# Searching films with (010) faces that contain tellurium for a chosen ionisation energy

One by one, 12 films with (010) faces that contain tellurium are calculated with r2SCAN in VASP, with the goal of finding an ionisation energy of 5.683 eV within 0.050 eV. The crystal structures entering these calculations had been relaxed with PBEsol in a prior step. Earlier calculations provide the band gap for all of the candidates, summarised in the table that follows.

```
candidate         crystal structure                    film  band gap (eV)
CdHg2Te3(010)                  Imm2                   6.9 Å          1.316
Sb2TeSeS(010)                P2_1/m                   8.1 Å          1.410
GeSnTe2(010)                     Cm                   6.4 Å          0.409
Nb2Te3(010)                    C2/m                   3.6 Å          0.285
ZnCd3Te4(010)                    Cm                   6.8 Å          2.348
Ge4Te2SeS(010)                   Cm                  10.0 Å          0.753
Sn2TeS(010)                      Cm                   6.4 Å          0.211
HfPt2TeSe5(010)                  Cm                   3.8 Å          0.623
MgZn2Cd2Te5(010)               Imm2                   4.5 Å          2.506
Sn2Sb2Te5(010)                   Cm                  12.4 Å          0.467
Pb5Te3Se2(010)                 C2/m                  12.6 Å          1.190
CdHg2Te2S(010)                    –  14 Å, S at the surface          0.424
```

For films with (010) faces that contain tellurium, earlier results indicate that the ionisation energy is mostly higher where the band gap is larger. This relation helps in choosing which candidate to try.

Starting with Sb2TeSeS(010), we obtain an ionisation energy of 5.159 eV.

That falls short of the target, which points to a larger band gap. The next candidate is ZnCd3Te4(010) (2.348 eV), and it yields 5.665 eV.

The search thus ends with this crystal, which matches the target of 5.683 eV within the tolerance. In total it took two runs.